Finding the strain along [010] under uniaxial stress that gives Cd4TeSe2S (Pm) the wanted band gap

At which strain along [010] under uniaxial stress does the band gap of Cd4TeSe2S (Pm) come to 0.30 eV, within 0.01 eV? Calculations with PBE in GPAW answer this. The settings that can be run are -1.5, -0.75, 0, +0.75 and +1.5 %, and nothing in between.

A first calculation at −0.75 % yields 0.21 eV. With the result below the target and only one run done, the direction is unclear. A run at 0 % gives 0.24 eV.

The last two runs, joined by a straight line, point to about +1.50 %. At +1.5 %, the nearest setting available, the result is 0.30 eV. This result lies within the tolerance, and the search ends here.